## Locating the biaxial strain in the (0001) plane at which Li2SbOF5 (P3_1) attains a given volume per atom

A series of MACE-MPA-0 calculations in MACE 0.3.16 was undertaken to establish the biaxial strain in the (0001) plane at which the volume per atom of Li2SbOF5 (P3_1) lies within 0.030 Å³ of 12.206 Å³. Calculations can be carried out only at the following settings: -1.6, -0.8, 0, +0.8 and +1.6 %.

The initial run was made at -0.8 % and produced 11.724 Å³. Because stretching a crystal usually gives it more volume, a value that is too low indicates which side of the range to pursue. The run at +0.8 % was chosen on that basis and yields 12.047 Å³. On a straight-line estimate through the last two results, the target lies at about +1.59 %. The next run was therefore made at +1.6 %, the nearest possible setting, and gave 12.215 Å³. The result is within the tolerance, so no further runs are required.